**The maximum zone-centre phonon frequency without LO shift of crystals that contain magnesium and the search for a wanted value**

This section searches 11 crystals that contain magnesium for one with a maximum zone-centre phonon frequency without LO shift of 398 cm⁻¹, to within 10 cm⁻¹. Candidates are calculated one at a time with MACE-MPA-0 in MACE. For each candidate, the volume per atom is already known from earlier calculations. These values are listed below.

| candidate | structure | volume per atom (Å³) |
|---|---|---|
| Mg4CdO5 | R-3m | 10.42 |
| Mg2Cu3O5 | I-4m2 | 11.90 |
| Mg4Ta2S9 | P-3c1 | 20.35 |
| MgZn3Se4 | Cm | 24.64 |
| MgZrB2O6 | R-3 | 10.30 |
| MgCd2Co3O6 | P3m1 | 13.67 |
| Mg3Cd5O8 | Pm | 15.00 |
| Li7Mg | P-6m2 | 20.06 |
| MgZn2CdS4 | P3m1 | 22.42 |
| Mg2AlCuS4 | I-42m | 20.93 |
| Mg2TiGeO6 | C2/m | 9.73 |

Among crystals that contain magnesium, earlier results show that those with a larger volume per atom mostly have a lower maximum zone-centre phonon frequency without LO shift. This trend guided the choice of candidates. The first candidate is MgZn3Se4, and its maximum zone-centre phonon frequency without LO shift comes out as 278 cm⁻¹. With the result too low, MgZn2CdS4 is chosen next for its smaller volume per atom of 22.42 Å³. It gives 346 cm⁻¹. The last two results define a straight line that reaches the target at a volume per atom of about 20.72 Å³. Of the candidates not yet calculated, Mg2AlCuS4 (20.93 Å³) is closest, and its result is 402 cm⁻¹. This value meets the target within the tolerance, so this crystal is the one being looked for.